Biaxial strain in its plane as a route to a target minimum direct gap in Sn3PbSe2S2 (single layer)

Calculations with PBEsol in GPAW 26.7.0 are used to find at which biaxial strain in its plane the minimum direct gap of Sn3PbSe2S2 (single layer) comes to 1.047 eV, within 0.005 eV. Runs could be performed at -1.5, -0.75, 0, +0.75 and +1.5 % and at no other settings.

The first run, at +0.75 %, gives 1.118 eV. This is too high, and one run does not show which way to go, so a second run is made at −0.75 %. It gives 1.060 eV. Although the last step moved in the right direction, it fell short, and a run further on at −1.5 % gives 1.048 eV. With 1.048 eV at −1.5 %, the search ends after three runs.